Candidates come from a set of 12 crystals that contain oxygen, and PBEsol calculations in SIESTA give the effective electron mass of each in turn until one reaches 1.39 mₑ, within 0.05 mₑ. A relaxation with r2SCAN precedes these calculations and supplies the crystal structures. For each candidate, earlier calculations supply the minimum direct gap, shown in the table that follows.

\begin{tabular}{lrr}
\hline
candidate & structure & minimum direct gap (eV) \\
\hline
Sr2HfSnO6 & Fm-3m & 3.890 \\
ScTa2AlO8 & P2 & 3.684 \\
HfSiO4 & R-3m & 1.648 \\
HfSi2GeO8 & C2 & 4.576 \\
Si3SnO8 & Cmmm & 3.248 \\
K2InBO4 & F-43m & 1.989 \\
ZrHfO4 & P2\_12\_12 & 4.257 \\
HfSnO3 & cubic perovskite & 1.692 \\
BaCaZrHfO6 & I-4 & 3.777 \\
NaInSnO4 & Pmc2\_1 & 1.625 \\
K2TaSbO6 & P4/mmm & 1.256 \\
Zn4CdO5 & I-4m2 & 0.411 \\
\hline
\end{tabular}

Earlier results for crystals that contain oxygen show that those with a larger minimum direct gap mostly have a larger effective electron mass. This guides the choice of the next candidate. We start with Si3SnO8, which gives 0.37 mₑ. This is too low, so the next candidate has a larger minimum direct gap: ZrHfO4, at 4.257 eV. It gives 1.41 mₑ. The search therefore ends with this crystal as the one sought.